Screening crystals that contain scandium for a target density of states near the Fermi level

We look for a crystal with a density of states near the Fermi level of 0.393 states/eV per atom, within 0.060 states/eV per atom, among 11 crystals that contain scandium. Each candidate is calculated separately with PBEsol, using VASP. Structural relaxation was carried out in advance with PBE, and the values were calculated for those structures. Each candidate's mean atomic mass, which is already available, is given in the table below.

| candidate | mean atomic mass (u) |
|---|---|
| ScTiBi2O6 (R3) | 60.68 |
| ScAl2Sb3 (P-6m2) | 77.37 |
| ScTi3N4 (Pm-3m) | 30.57 |
| ScTaMo4 (F-43m) | 101.62 |
| Sc2SeC (R-3m) | 45.22 |
| ScTi4Ta (F-43m) | 69.56 |
| YSc (R-3m) | 66.93 |
| ScCu (CsCl type) | 54.25 |
| ScHf2V (Pmm2) | 113.22 |
| Sc3RuC4 (Immm) | 35.50 |
| Sc4Al2CuIr (R-3m) | 61.19 |

Earlier results for crystals that contain scandium show that those with a higher mean atomic mass mostly have a higher density of states near the Fermi level. This trend guides the choice of the next candidate.

1. The first calculation, for ScTaMo4, yields a density of states near the Fermi level of 0.509 states/eV per atom.
2. As the result exceeds the target, we turn to a crystal with a lower mean atomic mass, namely ScAl2Sb3 (77.37 u), which yields 0.475 states/eV per atom.
3. Since the last result is too high, ScTi4Ta is chosen next for its lower mean atomic mass of 69.56 u. The calculation gives 1.676 states/eV per atom.
4. The result for ScTi4Ta went in the opposite direction to what the rule of thumb suggests, so the mean atomic mass is not the whole story. We go on with the search. As the result exceeds the target, we turn to a crystal with a lower mean atomic mass, namely ScTi3N4 (30.57 u), which yields 0.383 states/eV per atom.

This crystal is therefore the one that was looked for, and the search ends here.